# Which share of Ga replaced by Al gives Ga3In5Te8 (C2) the density I wanted

Here the goal is a density of 5.378 g/cm³ for Ga3In5Te8 (C2), to within 0.020 g/cm³, by adjusting the share of Ga replaced by Al. I did the calculations with PET-OMat-S in UPET. I can only run the calculations at 0, 33.3, 66.7 and 100 %, so the answer has to come from one of those settings.

My first run was at 0 %, which gives 5.788 g/cm³.

With the first run placed at one end of the range of settings and its result too high, all remaining candidates lie on a single side. Among them, 33.3 % comes next, and it gives 5.705 g/cm³.

Right direction, not far enough. Going on to 66.7 % gives 5.479 g/cm³.

That moves toward the target but falls short, so I pushed on to 100 %. The result is 5.378 g/cm³.

This is close enough to 5.378 g/cm³, so no further runs were needed.